## MoTeSe (single layer): share of Se replaced by S required for a given mean nearest-neighbour distance

The question was at which share of Se replaced by S the mean nearest-neighbour distance of MoTeSe (single layer) would be 2.503 Å, with a tolerance of 0.004 Å. It was answered by runs with LDA in CP2K. Only the settings 0, 33.3, 66.7 and 100 % were open to calculation.

The run at 66.7 % came first and gave 2.515 Å.
The value lay above the target. Since a single run gave no direction, a second was made at 0 %, giving 2.582 Å.
With the change in the wrong direction, the search went to the other side, to 100 %. The result was 2.505 Å.
This was within the tolerance, and the search ended.